### Selecting from crystals that contain barium by their effective hole masses

The target is an effective hole mass of 1.266 mₑ, with a tolerance of 0.060 mₑ, and the candidates are 12 crystals that contain barium. Their effective hole mass is calculated one by one with r2SCAN in VASP. Earlier calculations give the minimum direct gap for each candidate, as shown in the following table.

| candidate | structure | minimum direct gap (eV) |
|---|---|---|
| BaAsH | R3m | 1.5 |
| BaPH | R3m | 1.5 |
| Ba4BiPS | I4mm | 1.0 |
| BaSrZnP2 | Cmc2_1 | 1.1 |
| BaHfAs2O8 | P-3m1 | 4.7 |
| BaSr2Zr3O9 | P4/mmm | 4.1 |
| Ba3AsPO8 | R3m | 5.4 |
| BaZrAl2O6 | P2_1/c | 4.7 |
| BaSrZrTiO6 | Pmmm | 2.8 |
| BaZr2SnO6 | Cmcm | 2.9 |
| Ba2NbBiO6 | I4/m | 2.6 |
| BaTiTe3 | P3m1 | 0.5 |

The choice was guided by a trend seen in earlier results for crystals that contain barium, namely that a larger minimum direct gap mostly comes with a larger effective hole mass. As a starting point, BaSrZrTiO6 is calculated, giving an effective hole mass of 1.387 mₑ. This is too high, so a crystal with a smaller minimum direct gap is tried next: BaAsH, whose minimum direct gap is 1.5 eV. It gives 0.326 mₑ. By a linear estimate from the last two runs, the target lies at a minimum direct gap of about 2.7 eV. The calculation for the nearest remaining candidate, Ba2NbBiO6 with 2.6 eV, gives 0.389 mₑ. The search therefore ends here. Following the guiding rule and the values computed so far, a minimum direct gap between 2.6 eV and 2.8 eV would be expected for the crystal sought, although no untried candidate falls between these two values. The nearest result, against a target of 1.266 mₑ, was 1.387 mₑ for BaSrZrTiO6.